**Finding the biaxial strain in the (0001) plane that gives MgZnSn2O6 (R3) the wanted density**

The aim here is to find the biaxial strain in the (0001) plane at which MgZnSn2O6 (R3) has a density of 6.10 g/cm³, within 0.02 g/cm³. The calculations use MACE-MPA-0 in MACE. The available runs cover -2.4, -1.2, 0, +1.2 and +2.4 %, and nothing in between or beyond.

The search begins at +1.2 %, with a result of 5.87 g/cm³.

The value so far is too low. Since stretching a crystal usually lowers its density, the next setting to try is 0 %, which gives 5.96 g/cm³.

A linear estimate from the last two runs points to about −1.9 %. We use −2.4 %, the closest setting available, and get 6.13 g/cm³.

The target lies between the results at −2.4 % and 0 %, so the next run is at −1.2 %, in between. It gives 6.04 g/cm³.

Between the neighbouring settings −2.4 % and −1.2 % the result passes the target of 6.10 g/cm³, but both miss it by more than the tolerance. So no setting fits. The closest one is −2.4 %, with 6.13 g/cm³, and a straight line between the two results crosses the target at about −2.0 %.

To keep track, the runs above are listed again in the table, in the same order in which they were made.

```
strain (%)  density (g/cm³)
1.2                    5.87
0                      5.96
−2.4                   6.13
−1.2                   6.04
```